We sought to identify which of 12 crystals of three elements has a mean nearest-neighbour distance of 2.306 Å, to within 0.030 Å, by calculating the mean nearest-neighbour distance of one candidate at a time with SevenNet-l3i5 in SevenNet.

For each candidate the mean atomic mass is already available, and the values are listed below.

| candidate | structure | mean atomic mass (u) |
|---|---|---|
| GaInAs2 | P-4m2 | 84 |
| Ga4As3P | R3m | 67 |
| YNiRh4 | Cmmm | 93 |
| Ta2Cd2O7 | Fd-3m | 64 |
| Zn2PI | R3m | 72 |
| TaNbO5 | Cm | 51 |
| In2AuSb3 | P-3m1 | 132 |
| ZrTaMo | Cmmm | 123 |
| PtSiPb | half-Heusler | 143 |
| Zr4TiO10 | R-3m | 38 |
| CoPtSi2 | P2_1/m | 78 |
| AgIO4 | I-42m | 50 |

The selection relied on a trend seen in earlier results for crystals of three elements, in which a higher mean atomic mass usually accompanies a larger mean nearest-neighbour distance.

The search started with PtSiPb, yielding 2.773 Å.

With the result above the target, the search moved to YNiRh4, whose mean atomic mass is lower at 93 u, and obtained 2.627 Å.

To lower the value, a candidate with a lower mean atomic mass was selected. Ta2Cd2O7, with 64 u, gave 2.067 Å.

Fitting a straight line to the last two results suggests a mean atomic mass of roughly 76 u. CoPtSi2, at 78 u, is the closest of the candidates left and gave 2.314 Å.

As the value lies within the tolerance, this is the crystal sought, found after four runs.